Using GPAW 26.7.0 with PBE, the formation energy is calculated for one of 10 crystals of space group P-6m2 that contain chlorine after another, until one comes within 0.040 eV/atom of -1.451 eV/atom.

The volume per atom of each candidate comes from earlier calculations and is collected in the following table.

| candidate | volume per atom (Å³) |
|---|---|
| ScV2N2Cl | 12.52 |
| Be2AlN2Cl | 9.69 |
| Tl3ICl2 | 37.56 |
| Mn2BiCl | 23.72 |
| Cs2Cd2Br3Cl3 | 35.08 |
| YBe2N2Cl | 11.90 |
| RbBa2PCl2 | 36.60 |
| KTiAsCl2 | 28.17 |
| KSr2AsCl2 | 32.60 |
| Cs3ICl2 | 49.02 |

Earlier results for crystals of space group P-6m2 that contain chlorine show that those with a larger volume per atom mostly have a lower formation energy, which helps guide the choice. A first calculation for ScV2N2Cl yields a formation energy of -1.033 eV/atom. Since the result is above the target, a crystal with a larger volume per atom comes next. KTiAsCl2, at 28.17 Å³, gives -1.236 eV/atom. A linear estimate based on the last two results gives a volume per atom of about 44.75 Å³. Since Cs3ICl2 is nearest among those left, at 49.02 Å³, it is calculated next and gives -1.864 eV/atom. The last two results, joined by a straight line, suggest a volume per atom of about 35.31 Å³. Next is therefore Cs2Cd2Br3Cl3, at 35.08 Å³, the nearest remaining candidate, giving -1.456 eV/atom. So this is the crystal in question, and the search stops after four runs.